The biaxial strain in the (010) plane at which Sc2Ga3InN6 (Pm) reaches a target strain normal to the plane

At which biaxial strain in the (010) plane does the strain normal to the plane of Sc2Ga3InN6 (Pm) come to -0.38 %? We accept results within 0.09 %. The calculations use PBEsol in VASP 6.6.1. Only the following settings are possible for the runs: -1.5, -0.75, +0.75 and +1.5 %.

We begin with a run at +1.5 %. It gives -0.81 %. The value so far is too low. We know that a crystal that is stretched in a plane usually gets thinner across it. So the next run used -0.75 %. It gave 0.45 %. Fitting a straight line to the last two runs, we expect the target at about +0.73 %. We run at +0.75 %, as close as we can get. The result is -0.42 %. So the target of -0.38 % is met within the tolerance. It took three runs.